Crystals that contain aluminium: which one has the wanted minimum direct gap

The target is a minimum direct gap of 2.603 eV, with a tolerance of 0.090 eV. There are 12 crystals that contain aluminium to choose from. Each minimum direct gap comes from a WC calculation in Elk. Before these calculations, all structures had been relaxed with PBE.

The mean atomic masses of all candidates are known in advance. They are shown below.

\begin{tabular}{lrr}
\hline
candidate & structure & mean atomic mass (u) \\
\hline
Al3InP4 & Amm2 & 39.96 \\
Al2GaAs2P & P3m1 & 50.75 \\
GaAlN2 & R-3m & 31.18 \\
Sc3AlN4 & Cmmm & 27.23 \\
GaAlSb2 & P-4m2 & 85.06 \\
Al2SbAs & R3m & 62.66 \\
AlH3 & R-3c & 7.50 \\
AlP & zinc blende & 28.98 \\
Al3As2P & I-4m2 & 43.63 \\
GaAlP2 & P3m1 & 39.66 \\
AlAs & wurtzite & 50.95 \\
AlGaCu2O4 & P-3m1 & 35.97 \\
\hline
\end{tabular}

The choice of candidate relies on earlier results for crystals that contain aluminium. In those results, the minimum direct gap is mostly smaller where the mean atomic mass is higher.

The search starts with AlAs. The result is 1.615 eV. The value is too low. The next crystal, AlP, has a lower mean atomic mass of 28.98 u. The result is 2.970 eV. A linear estimate from the last two results points to a mean atomic mass near 34.93 u. The closest remaining candidate is AlGaCu2O4 (35.97 u). Its result is 1.877 eV. The last two results, joined by a straight line, suggest a mean atomic mass of about 31.33 u. GaAlN2 is nearest among those left, at 31.18 u. It gives 2.549 eV. This crystal is the one that was searched for.